We look among 14 crystals that contain phosphorus for a formation energy of −0.4333 eV/atom, within 0.0200 eV/atom. The formation energy is computed for a single candidate at a time, using LDA in CP2K.

One property is known from the start: the mean atomic mass. The table lists it for every candidate.

```
candidate     structure  mean atomic mass (u)
YScP2            P4/mmm                  49.0
GaP         zinc blende                  50.3
Ga2In4As5P           Cm                  83.7
Al2SbP            P-4m2                  51.7
In3SbAsP           P3m1                  95.4
AlP            wurtzite                  29.0
Al2InP2N           P3m1                  40.8
Sn3P2             Pn-3m                  83.6
GaInPI             P4mm                  85.6
CoPSe3              R-3                  65.4
AlGaIn2P4         P-4m2                  56.3
Ga5AsP3N            R3m                  53.0
Al2Ga3P5            R3m                  41.8
AlGa3PN3           P3m1                  38.6
```

For crystals that contain phosphorus, earlier results point one way. When the mean atomic mass is higher, the formation energy is mostly higher too. That helps decide which candidate to try. The first candidate is AlGaIn2P4. Its formation energy comes out at −0.3589 eV/atom. That is too high. So the next crystal should have a lower mean atomic mass. We pick Ga5AsP3N, with 53.0 u. It gives −0.3115 eV/atom. This goes the wrong way. Ga5AsP3N did not follow the trend, which shows that the mean atomic mass alone does not decide. We continue. To bring the value down, we need a lower mean atomic mass. GaP has 50.3 u and gives −0.4292 eV/atom. The result is within the tolerance of the target value. This crystal is the answer.